## The band gap of GeO2 (rutile) as a function of thickness of a film with (100) faces

At which thickness of a film with (100) faces does GeO2 (rutile) reach a band gap of 2.91 eV, within 0.02 eV? We answer this with TPSS calculations in VASP 6.6.1. The structures had been relaxed beforehand with LDA. Runs can only be done at 4.4, 6.6, 8.8 and 11 Å.

At 11 Å, the first result is 2.46 eV. Because the first run already sat at one end of the range and came out too low, the search can only move to one side. With 6.6 Å, the result is 2.68 eV. Not far enough yet. The next run, at 4.4 Å, yields 2.90 eV. The target of 2.91 eV is thus met within the tolerance after three runs.